Search for the strain along [010] under uniaxial stress that gives Nb2PtIrMo4 (Pm) a target density

At which strain along [010] under uniaxial stress does Nb2PtIrMo4 (Pm) have a density of 12.71 g/cm³? A deviation of up to 0.01 g/cm³ is accepted. The search uses PET-OMAD-S calculations run in UPET 0.3.1. No runs can be made at settings other than -1.6, -0.8, 0, +0.8 and +1.6 %.

The first run is made at 0 %. It gives 12.66 g/cm³. The current value is too low. It is known that stretching a crystal usually lowers its density. The next setting is chosen on that basis. The run uses -1.6 %. It gives 12.75 g/cm³.

By a straight line through the last two points, the target lies near -0.89 %. -0.8 % is the nearest setting available. It yields 12.71 g/cm³. The target of 12.71 g/cm³ is met within the tolerance. The search stops here.